Calculations with PBEsol in the unnamed code serve to find the share of Na replaced by Li that brings the volume per atom of Na2CO3 (P6_3/mmc) to 12.274 Å³, to within 0.070 Å³. Calculations are available only at 0, 25, 50, 75 and 100 %, so the answer must be chosen from these settings.

The first run, at 25 %, gives 12.084 Å³.

This is too low, and one run does not show which way to go, so a second run follows at 0 %. It gives 12.251 Å³. This meets the target of 12.274 Å³ within the tolerance, and no further runs are needed.